Here we search for the thickness of a film with (001) faces that gives VNi2 (Immm) a density of states near the Fermi level of 1.203 states/eV per atom, with a tolerance of 0.040 states/eV per atom, by running PBE calculations in Quantum ESPRESSO. The geometry of each crystal comes from an earlier relaxation with PBEsol, a separate method. Runs are available at 3.8, 7.5, 11.3 and 15 Å and at no other settings.

To begin, we try 7.5 Å. The result is 1.408 states/eV per atom.

Since the value is too high and one run gives no direction, we probe at 15 Å. This gives 1.085 states/eV per atom.

The target lies between the results at 7.5 Å and 15 Å, so we try 11.3 Å, which lies between them. It gives 1.198 states/eV per atom.

This lies within the tolerance, so we are done.